Out of 10 crystals that contain niobium, we want one whose formation energy comes to -1.42 eV/atom, with a tolerance of 0.04 eV/atom. The formation energy is computed with PET-OMat-S in UPET, one candidate after another. Earlier calculations give the mean nearest-neighbour distance for each of the candidates, as listed below.

| candidate | mean nearest-neighbour distance (Å) |
|---|---|
| TiNbCo4 (F-43m) | 2.491 |
| NbWMo2 (Imm2) | 2.756 |
| TiNbAl2Ni4 (P4/mmm) | 2.564 |
| ZrNbCN (I4_1md) | 2.243 |
| Nb2GeC (P6_3/mmc) | 2.351 |
| NbMnSb2 (P-3m1) | 2.717 |
| NbAl2Ru3 (Cmmm) | 2.632 |
| Ti6NbCu4Mo (Pmmm) | 2.681 |
| ZrTi2Nb2N5 (Cm) | 2.127 |
| Ba2NbAlSe6 (P4/mmm) | 2.742 |

For crystals that contain niobium, earlier results suggest that the mean nearest-neighbour distance and the formation energy rise together: a larger mean nearest-neighbour distance mostly means a higher formation energy. The choice of candidate follows this rule.

1. The search begins with ZrNbCN. Its formation energy is -1.09 eV/atom.
2. Too high. We pick ZrTi2Nb2N5, whose mean nearest-neighbour distance is smaller at 2.127 Å, and obtain -1.44 eV/atom.

With this result, the crystal we were after has been found.